At what pressure does MoAsBr (R3m) reach a density of 6.853 g/cm³, to within 0.010 g/cm³? Calculations with r2SCAN+rVV10 in VASP 6.6.1 can settle this. You can't pick an arbitrary value here. Runs are possible only at 0, 0.5, 1 and 2 GPa.

A first calculation at 0 GPa comes out at 6.711 g/cm³. At this point the result is too low. The physics helps here: pressure raises the density. So 0.5 GPa is the sensible next step, and it returns 6.783 g/cm³. Fitting a straight line to the last two runs suggests 0.99 GPa. The closest setting on offer is 1 GPa, and the result is 6.851 g/cm³. That is within the tolerance, so the search stops here.

To keep things easy to follow, all runs are collected below in the order they were done.

| pressure (GPa) | density (g/cm³) |
|---|---|
| 0 | 6.711 |
| 0.5 | 6.783 |
| 1 | 6.851 |